Finding the biaxial strain in the (0001) plane that gives ZnO (wurtzite) a wanted volume per atom

We want the volume per atom of ZnO (wurtzite) to be 11.895 Å³, within 0.010 Å³, and vary the biaxial strain in the (0001) plane to get there. The calculations use PET-MAD-S 1.6 in UPET. Possible runs are restricted to the settings -0.8, 0, +0.8 and +1.6 %.

We start at 0 % and obtain 11.802 Å³. Current value: too low. Because stretching a crystal usually gives it more volume, the search moves toward +1.6 %. Result: 11.980 Å³. The linear estimate from the last two runs is about +0.84 %. The nearest setting that can be used is +0.8 %. It gives 11.893 Å³. This is within the tolerance, so the search stops here.